Calculations with HSE06@PBE in GPAW are used to find the biaxial strain in the (010) plane that brings the band gap of TaNbO5 (Pmc2_1) to 4.64 eV, within 0.01 eV. The crystal structures were relaxed with PBEsol beforehand. Calculations are available only at the following settings: -1.2, 0, +1.2 and +2.4 %.

The first run, at 0 %, gives 4.59 eV. Since the value is too low and its trend unknown, a second run is made at +2.4 %. It yields 4.51 eV. The last two runs, joined by a straight line, meet the target at about -1.5 %. The run at -1.2 %, the nearest available, gives 4.64 eV. This is within the tolerance, which ends the search after three runs.